Searching crystals that contain tellurium for a target minimum direct gap

Which of the 12 crystals that contain tellurium reaches a minimum direct gap of 1.12 eV, within 0.10 eV, follows from calculations with HSEsol in VASP, run for one candidate at a time. The calculations use crystal structures relaxed beforehand with another method, PBE.

For every candidate, the mean atomic mass is already known and appears in the table.

```
candidate	structure	mean atomic mass (u)
Li2GeTeO6	R3	31.01
PbTe	rock salt	167.40
HgCdTe2	P6_3mc	142.05
CsBiTeSe	Pmm2	137.12
MgZn5Cd2Te8	P3m1	99.80
LiInTe2	I-42d	94.24
SrLi3AlTe4	P-43m	71.76
RuTe2	Pnnm	118.76
La2TeS2	P-3m1	93.91
BaCd2TeC	P3m1	100.35
MgZnTe2	Pmn2_1	86.22
CdTe	wurtzite	120.00
```

Among crystals that contain tellurium, a higher mean atomic mass mostly goes with a smaller minimum direct gap, according to earlier results. The search uses this to choose candidates. The first candidate is RuTe2. Its minimum direct gap is 1.73 eV. The result exceeds the target. The search moves to a higher mean atomic mass and takes HgCdTe2 (142.05 u), which gives 0.36 eV. A straight line through the last two results reaches the target at a mean atomic mass near 129.13 u. Nearest among those left is CsBiTeSe (137.12 u), with a result of 1.05 eV. The search ends here, after three runs, with this crystal as the answer.